### Finding the share of In replaced by B that gives InN (wurtzite) a chosen band gap

Our goal: tune the share of In replaced by B until the band gap of InN (wurtzite) comes to 1.8 eV, to within 0.3 eV. Each run is an mBJ calculation done in VASP 6.6.1. We took the structures as relaxed with PBEsol and did not relax them again. The settings we can run are 0, 33.3, 66.7, 83.3 and 100 %, and those are the only ones available to us.

First we try 100 %. The result is 6.7 eV.

Since the first run sat at one end of the range and its value was already too high, there is only one direction left to go. So we move to 66.7 %, which gives 3.6 eV.

A straight line through the last two runs reaches the target at about 47 %. The nearest setting we can use is 33.3 %, and it gives 1.9 eV.

That is within the tolerance of the target, so the search ends here.

Here are all the runs described above, in the order they were made.

\begin{tabular}{lr}
\hline
share replaced (\%) & band gap (eV) \\
\hline
100 & 6.7 \\
66.7 & 3.6 \\
33.3 & 1.9 \\
\hline
\end{tabular}